# Screening crystals that contain aluminium for a chosen effective hole mass

Target: an effective hole mass of 0.131 mₑ, with a tolerance of 0.020 mₑ, from a pool of 13 crystals that contain aluminium. We calculate candidates one by one with PBEsol in VASP.

Earlier calculations provide the band gap for every candidate, listed in the following table.

```
candidate	structure	band gap (eV)
Al7As3P4	Cm	1.31
Al2Ga3As5	Imm2	0.95
Al2Ga4As5P	P3m1	0.74
AlIn4P5	I-4m2	0.96
BaTiAl2O6	P2_1/m	1.65
Al4GaIn7N12	P3m1	0.46
Al3GaP4	P-43m	1.49
Al6As5P	Pm	1.23
Al3InHg2Se8	C2	1.23
Al5BAs6	Pmm2	0.81
Al4GaAs3P2	I-4m2	1.35
Ga3AlN4	Pm	2.36
Al3GaInSb5	Pm	0.33
```

Among crystals that contain aluminium, a larger band gap has mostly gone with a larger effective hole mass in earlier results. That guides which candidate we try.

The first calculation, for AlIn4P5, gives an effective hole mass of 0.175 mₑ. Too high. We move to a smaller band gap and take Al2Ga3As5, with 0.95 eV, which gives 0.139 mₑ. The search stops with this crystal, since it is the one we were looking for.